# Finding the biaxial strain in its plane that sets the electron affinity of CdF2 (single layer)

The aim is to find the biaxial strain in its plane at which CdF2 (single layer) has an electron affinity of 4.406 eV within 0.004 eV, using HSE06 calculations in VASP 6.6.1. Lattice parameters and atomic positions were fixed at the values from a PBE relaxation. Runs are available only at 0, +1, +2 and +3 %.

Run 1 at +1 %: 4.371 eV. The value falls short of the target. With a single point the direction is unknown, so the next run is at 0 %, giving 4.405 eV. The value falls inside the tolerance, and the search ends here.